**Finding the share of C replaced by N that gives HfTaC2 (P4/mmm) a chosen lattice parameter c**

This section determines the share of C replaced by N that brings the lattice parameter c of HfTaC2 (P4/mmm) to 4.487 Å within 0.002 Å. The calculations use PBEsol in VASP. The calculations cover only the settings 0, 6.25, 12.5 and 25 %.

We start the search at 6.25 %, which gives 4.497 Å.

This value is too high, and one run does not tell us which way to go, so we add a second run at 25 %. It gives 4.479 Å.

A linear estimate from the last two runs places the target near 16.7 %. We run at 12.5 %, the closest available setting, and obtain 4.486 Å.

This meets the target 4.487 Å within the tolerance and ends the search after three runs.